The task is to pick, from 17 crystals of space group R3m that contain chlorine, a crystal whose formation energy is -0.445 eV/atom, within 0.060 eV/atom. The formation energy is computed with PBEsol in GPAW, one candidate after another. The table below lists the mean nearest-neighbour distance of each candidate, as known from earlier calculations.

```
candidate    mean nearest-neighbour distance (Å)
Au2BiCl                                   2.5186
Cd2PCl                                    2.5194
AlCuAsCl                                  2.3266
Cs2PbI3Cl3                                2.9664
BaSnPCl                                   2.9057
Au2AsCl                                   2.4112
LuYPCl                                    2.6951
Mg2BiCl                                   2.6502
Cs2SnI3Cl3                                2.8894
YZrHCl                                    2.4280
Au2PCl                                    2.3417
Au2SbCl                                   2.4802
Cd2BiCl                                   2.7862
Rb2TeBr3Cl3                               2.8441
Cs2GeI3Cl3                                2.7837
Cd2AsCl                                   2.5939
ZnCdAsCl                                  2.4973
```

To choose the next candidate, it helps that for crystals of space group R3m that contain chlorine a larger mean nearest-neighbour distance has mostly gone with a lower formation energy in earlier results.

For the first calculation I took Cs2GeI3Cl3. The result is -1.251 eV/atom.

The value is below the target. A crystal with a smaller mean nearest-neighbour distance is needed, so I took ZnCdAsCl (mean nearest-neighbour distance of 2.4973 Å), and it gives -0.394 eV/atom.

So this is the one, and the search ends after two runs.